The task is to find, among 9 crystals that contain arsenic, a crystal with an effective hole mass of 0.628 mₑ, to within 0.020 mₑ. Each candidate is calculated separately with r2SCAN in VASP 6.6.1.

We start from values found in earlier calculations. The following table gives the minimum direct gap for each candidate.

| candidate | structure | minimum direct gap (eV) |
|---|---|---|
| Al4Sb3As | R3m | 0.82 |
| Ag6AsPS6 | R3 | 1.90 |
| AlGaAsP | R3m | 1.68 |
| AlGa2SbAs2 | Pm | 0.60 |
| AlIn2SbAs2 | Imm2 | 0.40 |
| PbSbAsO6 | P312 | 3.05 |
| GaB4As5 | Cm | 0.99 |
| CaAlAsO | P6_3mc | 2.96 |
| NbPbAsO6 | P312 | 1.56 |

Earlier results for crystals that contain arsenic show that those with a larger minimum direct gap mostly have a larger effective hole mass. We use this to guide the choice.

The first candidate is Ag6AsPS6, which gives 0.568 mₑ.

That is too low, so next we pick a crystal with a larger minimum direct gap: CaAlAsO, at 2.96 eV. It gives 0.345 mₑ.

This is a setback. CaAlAsO lands further from the target, contrary to the rule of thumb, which shows that the minimum direct gap is not the only factor. We keep searching. We are below the target, so the next crystal should have a larger minimum direct gap. PbSbAsO6 fits, with 3.05 eV, and gives 0.643 mₑ.

The result lies within the tolerance, so we have found the crystal we wanted after three runs.